One at a time, 12 crystals that contain nitrogen are calculated with PBE in SIESTA 5.4.2 until one has a density of 12.2 g/cm³, within 0.3 g/cm³. The mean atomic mass of each candidate is already known and is listed below.

```json
[
  {"candidate": "TaRuCN", "structure": "P4/mmm", "mean atomic mass (u)": 77.0},
  {"candidate": "Y2Sc2InN5", "structure": "I4mm", "mean atomic mass (u)": 45.3},
  {"candidate": "SrCu2N2", "structure": "P2/m", "mean atomic mass (u)": 48.5},
  {"candidate": "AlIn3N4", "structure": "P3m1", "mean atomic mass (u)": 53.4},
  {"candidate": "Y3GaN4", "structure": "P3m1", "mean atomic mass (u)": 49.1},
  {"candidate": "Al2PN", "structure": "P3m1", "mean atomic mass (u)": 24.7},
  {"candidate": "In4As3N", "structure": "P-43m", "mean atomic mass (u)": 87.3},
  {"candidate": "YSc2InN4", "structure": "Pmm2", "mean atomic mass (u)": 43.7},
  {"candidate": "Al6AsN5", "structure": "Cm", "mean atomic mass (u)": 25.6},
  {"candidate": "Sc2Al2InN5", "structure": "R-3m", "mean atomic mass (u)": 32.9},
  {"candidate": "TaMoN", "structure": "P3m1", "mean atomic mass (u)": 97.0},
  {"candidate": "AlIn6As5N2", "structure": "Cm", "mean atomic mass (u)": 79.9}
]
```

Among crystals that contain nitrogen, a higher mean atomic mass has mostly gone with a higher density in earlier results. The search uses this as a guide, within crystals that contain nitrogen.

For AlIn6As5N2, the first candidate, the density is 5.4 g/cm³.

The result falls short. Choosing a higher mean atomic mass leads to TaMoN (97.0 u), which gives 12.3 g/cm³.

The crystal matches the target of 12.2 g/cm³, so no further crystals need checking.